Which of these 14 films with (010) faces has an ionisation energy of 3.962 eV, within 0.100 eV? We calculate the ionisation energy one candidate at a time with PBE in CP2K 2026.2. The crystal structures were relaxed beforehand with LDA.

We already have the band gap for all candidates from earlier work, as follows.

| candidate | crystal structure | film | band gap (eV) |
|---|---|---|---|
| LiSbSe2(010) | Cm | 11.2 Å | 0.207 |
| Ga3AlN4(010) | Cm | 4.7 Å | 1.556 |
| TiO2(010) | Pbcn | 10.9 Å | 2.687 |
| MgZnO2(010) | Cm | 6.5 Å | 2.174 |
| Ta2O5(010) | Cmmm | 19.4 Å | 1.065 |
| PdPtSe2S2(010) | P2_1/c | 5.6 Å | 0.259 |
| NbAlO4(010) | Cmmm | 9.7 Å | 1.422 |
| ZrTi3O8(010) | Cmmm | 9.8 Å | 1.593 |
| K2PtS2(010) | Immm | 13.7 Å | 0.616 |
| Si2GeN4(010) | P2_1/m | 5.9 Å | 1.679 |
| TiSiO4(010) | Cmmm | 12.5 Å | 1.061 |
| Sb4Te3Se3(010) | Cm | 4.1 Å | 1.196 |
| TiZnMoO6(010) | Cm | 5.5 Å | 2.129 |
| Pt3Se4S2(010) | Cm | 3.7 Å | 0.206 |

For films with (010) faces, past results suggest that a higher ionisation energy usually comes with a larger band gap. We pick candidates with that in mind. First up is Ga3AlN4(010), with an ionisation energy of 5.460 eV. The value is too high, so we went for K2PtS2(010), which has a smaller band gap of 0.616 eV. It gives 3.964 eV. With that, we have found the crystal we wanted, and no further candidates need checking.